Which of these 8 crystals of space group I4mm that contain oxygen has a minimum direct gap of 2.40 eV, to within 0.05 eV? We work through them one at a time with LDA+U in SIESTA.

Earlier calculations give the mean nearest-neighbour distance for each candidate, as listed below.

```
candidate  mean nearest-neighbour distance (Å)
BaCaTiO4                                 2.098
TaSbO5                                   1.885
BaTiPbO4                                 2.151
TiWO5                                    1.841
BaSrTiO4                                 2.135
HfWO5                                    1.857
TaNbO5                                   1.890
WSiO5                                    1.709
```

Among crystals of space group I4mm that contain oxygen, a larger mean nearest-neighbour distance mostly goes with a larger minimum direct gap, according to earlier results. This tells us where to look first.

The first candidate is BaCaTiO4. Its minimum direct gap comes out as 2.34 eV. Too low. The next candidate is BaSrTiO4, with a larger mean nearest-neighbour distance of 2.135 Å, and it gives 2.37 eV. That is within the tolerance, so this is the crystal we were looking for.